Calculations with PBE in VASP 6.6.1 are run on one candidate at a time to find which of 12 crystals that contain magnesium has a volume per atom of 29.0 Å³, within 1.0 Å³.

Known values of mean atomic mass for all candidates are as follows.

| candidate | structure | mean atomic mass (u) |
|---|---|---|
| Mg2Si3N | P-6m2 | 24.48 |
| Mg2O | P4_2/mnm | 21.54 |
| Mg12H | Pm | 22.51 |
| Mg3Br | P6_3/mmc | 38.20 |
| MgF | Cmcm | 21.65 |
| MgF2 | rutile | 20.77 |
| MgTe4 | Pm-3m | 106.94 |
| MgCd3Se4 | P-4m2 | 84.68 |
| MgW2Br4O4 | Pm | 70.51 |
| SrMgCl4 | P4/mmm | 42.29 |
| MgI2 | P-1 | 92.70 |
| Mg2ZnO3 | I-4m2 | 27.00 |

The choice is guided by earlier results for crystals that contain magnesium: where the mean atomic mass is higher, the volume per atom is mostly larger too.

The first candidate is MgI2, with a volume per atom of 51.6 Å³. Above target. Next is Mg3Br, whose mean atomic mass is lower, at 38.20 u. It returns 28.6 Å³. The search ends with this crystal, which meets the target after two runs.